### Finding the thickness of a film with (11-20) faces that gives HfTiN2 (P-6m2) a desired density of states near the Fermi level

This section seeks the thickness of a film with (11-20) faces at which HfTiN2 (P-6m2) attains a density of states near the Fermi level of 0.61 states/eV per atom, to within 0.01 states/eV per atom, using LDA as implemented in GPAW. Calculations are available only at 4.5, 6, 7.5 and 9 Å, so the answer can be given only in terms of these settings.

The first run, at 9 Å, gives 0.58 states/eV per atom.

The opening run used a setting at the limit of the range, and its value turned out to be too low. This left only one side of the range open, so the search moved on to 6 Å, where the value was 0.66 states/eV per atom.

Because the results at 6 Å and 9 Å lie on either side of the target, 7.5 Å, a setting between the two, is chosen next, and it gives 0.61 states/eV per atom.

No further calculation is required, as this result already lies within the tolerance.